The task is to find the pressure at which Ti2SiGe (Pmmm) has a mean nearest-neighbour distance of 2.5807 Å, to within 0.0030 Å. The calculations use PBEsol in VASP 6.6.1. The runs were limited to 0, 5, 10 and 20 GPa, and any answer has to be chosen from among these settings.

Run one is made at 0 GPa. It gives 2.6161 Å. The value so far is too high. Since pressure usually brings the atoms closer together, the next setting to try is 10 GPa, which gives 2.5796 Å.

This meets the target within the tolerance, and the search stops after two runs. If one interpolates between the calculated points, 2.5807 Å itself would be reached near 9.70 GPa.